Among 10 crystals that contain tantalum, we look for one with a volume per atom of 15.917 Å³, to within 0.200 Å³. Each candidate is calculated in turn with rSCAN, using VASP.

The mean atomic mass is already known for each candidate, as listed below.

```
candidate,structure,mean atomic mass (u)
TaNbRu2,P4/mmm,119
MgTa2O6,C2/m,54
TiTa3C4,Pm-3m,80
Ta2RuW,Heusler,162
TaCoRu2,P4/mmm,111
NaTaN2,R-3m,58
Rb2TaNbO6,Fm-3m,54
Ta2As3,C2/m,117
TiTaSi4,C2/m,57
Ta2W3N5,P-6m2,98
```

We are guided by earlier results for crystals that contain tantalum, in which those with a higher mean atomic mass mostly show a larger volume per atom.

The first candidate is TiTa3C4, and its volume per atom comes out as 10.872 Å³. That is too low, so we turn to a crystal with a higher mean atomic mass: TaNbRu2, whose mean atomic mass is 119 u. It gives 15.852 Å³. So this is the crystal in question, and no further candidates need to be checked.